Which of 12 crystals that contain silicon has a minimum direct gap of 5.55 eV, within 0.30 eV? Candidates are calculated one at a time with GLLB-SC in GPAW. Before the calculations, the structures were relaxed using LDA. Each candidate is listed below with its known mean atomic mass.

```
candidate        mean atomic mass (u)
Si3N4 (P31c)                     20.0
SiGe (Cm)                        50.4
TiSi2O6 (C222)                   22.2
ZrSi5N8 (I-4)                    24.6
SiGeO4 (Pmn2_1)                  27.5
Si3SnO8 (C2/m)                   27.6
SiO2 (rutile)                    20.0
SiC (R-3m)                       20.0
Si7PbC8 (P3m1)                   31.2
SiGe (R-3m)                      50.4
HfSiO4 (I-4m2)                   45.1
SiGeO4 (C2)                      27.5
```

The choice was guided by earlier results for crystals that contain silicon, in which a higher mean atomic mass mostly comes with a smaller minimum direct gap. The first calculation is for SiGe (R-3m) and gives 1.44 eV. The value is below the target, and Si7PbC8, with a lower mean atomic mass of 31.2 u, is tried next. It gives 1.29 eV. The value for Si7PbC8 is further from the target than expected from its mean atomic mass, which shows that mean atomic mass is not all that counts. Since the value is too low, the next candidate should have a lower mean atomic mass. Si3N4 (20.0 u) is chosen and gives 7.70 eV. A straight line through the last two results puts the target at a mean atomic mass of about 23.8 u. Of the candidates left, ZrSi5N8 comes nearest, with 24.6 u, and it gives 5.76 eV. The search ends here, as this crystal fits the target. In total, four runs were made.